# A chosen minimum direct gap for SiGe3O8 (R-3), reached by varying the biaxial strain in the (10-10) plane

At which biaxial strain in the (10-10) plane does the minimum direct gap of SiGe3O8 (R-3) reach 2.24 eV, within 0.02 eV? Calculations with PBEsol in Quantum ESPRESSO 7.5 should answer this. The choice is limited to -3, -2, -1 and 0 %. Settings in between can't be run.

A first run at 0 % comes out at 1.75 eV. We started at the end of the range, and the result came out too low. That leaves settings on one side only. Next is −2 %, which gives 2.07 eV. The last two runs, joined by a straight line, point to about −3.1 %. So the next run is at −3 %, the nearest setting available, and it gives 2.23 eV. Close enough to the target of 2.24 eV. The search ends after three runs.